Aim: find the pressure at which GaCdCuO3 (P3m1) has a lattice parameter a of 3.001 Å, within 0.003 Å. Calculations with r2SCAN in VASP. The calculations can be done at 0, 4, 8 and 12 GPa and at no other settings.

First run at 0 GPa: 3.065 Å.

The value is too high. Pressure usually shortens the lattice parameters, so the search moves to 8 GPa, which gives 3.018 Å.

The last two runs, joined by a straight line, put the target near 10.9 GPa. At 12 GPa, the nearest setting, the result is 2.999 Å.

The target was 3.001 Å, and this result is within tolerance. Done.